Runs with LDA in VASP 6.6.1 are used to determine the biaxial strain in the (0001) plane at which In4SeSO4 (P-6m2) has a mean nearest-neighbour distance of 2.293 Å, within 0.001 Å. The settings open to calculation are limited to -1, -0.5, 0, +0.5 and +1 %.

A first run at 0 % yields 2.295 Å. At this stage the result is too high. It is known that stretching a crystal usually moves its atoms apart, so the search moved to −0.5 %, which gave 2.288 Å. The search stops here with no setting inside the tolerance. Between the neighbouring settings −0.5 % and 0 % the result passes 2.293 Å, and a straight line through the two results reaches it at roughly −0.14 %. The closest actual result is that of 0 %, 2.295 Å.